This search looks among 11 crystals of space group Cm for one with a transverse speed of sound of 1.55 km/s, within 0.09 km/s. Candidates are calculated one by one with SevenNet-0 in SevenNet. The mean nearest-neighbour distance of every candidate is known from earlier calculations. We list them below.

| candidate | mean nearest-neighbour distance (Å) |
|---|---|
| AlGaInSb3 | 2.7250 |
| YSc2InO6 | 2.0905 |
| MgCo3O4 | 1.9878 |
| Mg3ScAl3In2O12 | 1.9563 |
| Mg3In2GeO8 | 1.9709 |
| AlGaIn2Sb4 | 2.7473 |
| Al4GaB3Sb8 | 2.4329 |
| Si5C7 | 1.7192 |
| Al3InO6 | 1.8330 |
| MgZn2CdSe4 | 2.5275 |
| Y2SiGeO7 | 1.7964 |

Among crystals of space group Cm, a larger mean nearest-neighbour distance mostly goes with a lower transverse speed of sound. This follows from earlier results and guides the search.

We start with AlGaInSb3, which gives 1.68 km/s. The value exceeds the target. AlGaIn2Sb4, whose mean nearest-neighbour distance is larger at 2.7473 Å, is calculated next. It gives 1.61 km/s. The result is close enough to the target of 1.55 km/s. This crystal is the answer, found after two runs.